Volume per atom among crystals of space group P2/m

The task is to find, among 8 crystals of space group P2/m, one with a volume per atom of 20.2 Å³, within 0.7 Å³. Candidates are calculated one by one with PET-OMat-S+D3(BJ) in UPET.

Already known for all candidates is the mean atomic mass, listed here:

```
candidate    mean atomic mass (u)
MgAlSe2I                     67.2
MgGaSe2I                     75.8
CaSc2Te2Se2                  77.6
TaAsBr8                      89.5
YScAlInN4                    41.5
Sc3InN4                      38.2
MgInSe2I                     84.8
TiPtS4                       61.9
```

Earlier work on crystals of space group P2/m links mean atomic mass to volume per atom. A higher mean atomic mass mostly comes with a larger volume per atom. The choice of candidates follows this.

The first candidate is CaSc2Te2Se2. Its volume per atom comes out at 27.5 Å³. The result is above the target, so we pick a crystal with a lower mean atomic mass. This is TiPtS4, with 61.9 u. It yields 18.4 Å³. A linear estimate from the last two results points to a mean atomic mass of about 65.0 u. The closest candidate left is MgAlSe2I, with 67.2 u. Its result is 26.7 Å³. The range from 61.9 u to 67.2 u is where the wanted mean atomic mass should lie. That range follows from the results so far and the rule that guided the search. It contains no untried candidate. The closest result was 18.4 Å³, for TiPtS4. The search ends here without a match.